**Screening crystals that contain tellurium for a chosen band gap**

Goal: among 9 crystals that contain tellurium, find one whose band gap is 1.1 eV within 0.1 eV. Calculations use PW91 in Quantum ESPRESSO 7.5, one crystal at a time. Geometries were taken from an earlier relaxation with PBE.

For all candidates, the mean atomic mass is known in advance:

| candidate | mean atomic mass (u) |
|---|---|
| ZnPbTeSe (P3m1) | 120 |
| Te5Se (C2) | 119 |
| K6CdTe4 (P6_3mc) | 78 |
| Sc2Sn2Te5 (Cm) | 107 |
| Zn6Te5S (Cm) | 89 |
| Pb4Te2SeS (P2/m) | 149 |
| Pb2TeS (P4/mmm) | 144 |
| Mg5TeSe2S2 (I-4m2) | 47 |
| Cd6Te5S (Cm) | 112 |

Earlier results for crystals that contain tellurium show that a higher mean atomic mass mostly goes with a smaller band gap. This guides the choice.

The first candidate is Cd6Te5S. Its band gap comes out as 0.4 eV.

This is too low, so we pick a crystal with a lower mean atomic mass: K6CdTe4, at 78 u. It gives 1.7 eV.

Fitting a straight line to the last two results points to about 94 u in mean atomic mass. Among those left, Zn6Te5S is nearest with 89 u. Its result is 0.7 eV.

No crystal was found. The wanted mean atomic mass should fall between 78 u and 89 u, going by the results and the rule behind the search. None of the remaining candidates falls there. Zn6Te5S came closest, with 0.7 eV. The target was 1.1 eV.